**Tuning the volume per atom of HgSe (zinc blende) by biaxial strain in the (111) plane**

Aim: the biaxial strain in the (111) plane that brings the volume per atom of HgSe (zinc blende) to 30.74 Å³, within 0.09 Å³. Method: PBE in GPAW. The protocol allows runs at -2.4, -1.2, 0, +1.2 and +2.4 % and at no other settings.

I begin with a run at -1.2 % and obtain 30.34 Å³. So far the value is too low. It is known that stretching a crystal usually gives it more volume. I therefore choose +1.2 % as the next setting and obtain 31.20 Å³.

A straight line through the last two runs reaches the target at about -0.1 %. The nearest available setting is 0 %, which gives 30.77 Å³. That meets the target of 30.74 Å³ within the tolerance, and the search ends after three runs.

I list the complete sequence of runs below, in the order in which I performed them.

| strain (%) | volume per atom (Å³) |
|---|---|
| -1.2 | 30.34 |
| 1.2 | 31.20 |
| 0 | 30.77 |